Crystals that contain aluminium: screening by band gap

Goal: find, among 8 crystals that contain aluminium, a crystal whose band gap is 3.44 eV within 0.10 eV. Calculations use rSCAN in VASP 6.6.1, one candidate at a time. Structures were relaxed beforehand with HSE06. For guidance, the table gives the known mean atomic mass of every candidate.

```
candidate       structure  mean atomic mass (u)
AlGa2Cd3Sb3Te3         Cm                104.31
LaLuAl2O6          P4/mmm                 46.38
LuAl2BiO6          P4/mmm                 53.39
LuYAl2O6           P4/mmm                 41.38
ZnAl4As4Se            R3m                 55.20
Al2GaCd3Sb3Te3         Cm                100.75
AlCdSbTe              R3m                 97.19
Al2Ag2TeSe3            C2                 79.28
```

Among crystals that contain aluminium, a higher mean atomic mass has mostly gone with a smaller band gap in earlier results, so the choice is made with that in mind. The search starts with ZnAl4As4Se, whose band gap comes out at 1.81 eV. Since this falls short, a candidate with a lower mean atomic mass is chosen: LuYAl2O6 (41.38 u), which returns 3.50 eV. Close enough to 3.44 eV. This crystal is the one, found after two runs.